Our goal here: a mean nearest-neighbour distance of 2.2790 Å for Ni7Si2Ge2 (P3m1), within 0.0010 Å, by choosing the right pressure. All runs are done with PBEsol in VASP 6.6.1. You can pick from 0, 2, 4, 6 and 8 GPa, and no other settings are possible for the runs.

At 0 GPa, our first calculation gives 2.3070 Å.

It helps to remember that pressure usually brings the atoms closer together. Our value is too high, so 4 GPa is the next setting on the right side, and it gives 2.2921 Å.

Fitting a straight line to the last two points gives about 7.5 GPa. The closest setting we can use is 8 GPa, with a result of 2.2784 Å.

That falls within the tolerance, so the search is finished.